The task is to find, among 11 films with (10-10) faces that contain scandium, one whose work function equals 3.481 eV within 0.050 eV. Each candidate is calculated in turn with GPAW at the PBEsol level.

In the following table, the mean nearest-neighbour distance known from earlier calculations is shown for each candidate.

```
candidate,crystal structure,film,mean nearest-neighbour distance (Å)
ScAgGe(10-10),P-62m,7.9 Å,2.6574
ScHf2C3(10-10),P-3m1,5.7 Å,2.1145
ScInBiTe3(10-10),–,"8 Å, Sc at the surface",2.8777
Sc2In(10-10),P6_3/mmc,12.9 Å,2.9249
NaLi6Sc(10-10),R-3m,5.8 Å,2.9285
Sc2Al(10-10),P6_3/mmc,8.4 Å,2.8332
ScAuGe(10-10),P6_3mc,7.5 Å,2.6558
ScInN2(10-10),R-3m,5.6 Å,2.0816
Sc(10-10),hcp,5.7 Å,3.0291
ScNbC2(10-10),R-3m,5.5 Å,2.0488
ScTe(10-10),NiAs type,7.0 Å,2.8522
```

Among films with (10-10) faces that contain scandium, those with a larger mean nearest-neighbour distance have mostly been found to have a smaller work function. The choice is guided accordingly.

Starting with ScAgGe(10-10), the result is 3.851 eV.

Since the result is too high, a larger mean nearest-neighbour distance is required. The candidate ScInBiTe3(10-10) (2.8777 Å) gives 4.884 eV.

With ScInBiTe3(10-10), the distance to the target increases, so the mean nearest-neighbour distance cannot be the only relevant quantity. The search is carried on. Since the result is too high, a larger mean nearest-neighbour distance is required. The candidate Sc(10-10) (3.0291 Å) gives 3.502 eV.

The crystal looked for is thus identified, its result matching the target of 3.481 eV.